Screening of crystals that contain titanium for a specified elastic constant C33

We sought to identify which of 8 crystals that contain titanium has an elastic constant C33 of 467.6 GPa, to within 10.0 GPa, by calculating the elastic constant C33 of one candidate at a time with PBEsol in the unnamed code.

The mean nearest-neighbour distance of each candidate, as obtained in earlier calculations, appears in the table below.

```
candidate,mean nearest-neighbour distance (Å)
Cs2TiBr3Cl3 (R3m),2.693
Ti2Pt2SiGe (P-4m2),2.538
Ti2NbAl5 (P4/mmm),2.763
HfTi2TaN4 (I-4m2),2.142
TiNb2Ru3 (P4/mmm),2.676
Ti2In (P6_3/mmc),2.744
Ti3GaN2 (P6_3/mmc),2.176
TiAl2Ir (I-4m2),2.735
```

For crystals that contain titanium, previous calculations indicate that those with a larger mean nearest-neighbour distance mostly have a lower elastic constant C33, and the next candidate was chosen on this basis.

Ti2Pt2SiGe was calculated first, with an elastic constant C33 of 234.2 GPa. To raise the value, a candidate with a smaller mean nearest-neighbour distance was selected. Ti3GaN2, with 2.176 Å, gave 335.1 GPa. With the result below the target, the search moved to HfTi2TaN4, whose mean nearest-neighbour distance is smaller at 2.142 Å, and obtained 664.0 GPa. The search was therefore concluded without a match. The results, taken together with the guiding rule, place the mean nearest-neighbour distance of the sought crystal between 2.142 Å and 2.176 Å, whereas no remaining candidate lies in that interval. Of the crystals examined, Ti3GaN2 came nearest, with 335.1 GPa.